At which pressure does Co2Ge (P6_3/mmc) have a density of states near the Fermi level of 0.872 states/eV per atom, within 0.004 states/eV per atom? To be answered by r2SCAN calculations in VASP. Runs are available only at 0, 5, 10 and 20 GPa.

Run 1, at 0 GPa: 0.897 states/eV per atom. Result of the first run is above the target. That run already sat at the limit of the range, so the search can only move one way. 10 GPa gives 0.849 states/eV per atom. From a linear fit to the last two runs, target near 5.2 GPa. Closest setting 5 GPa gives 0.871 states/eV per atom. This is within the tolerance around the target of 0.872 states/eV per atom, so the search ends here after three runs.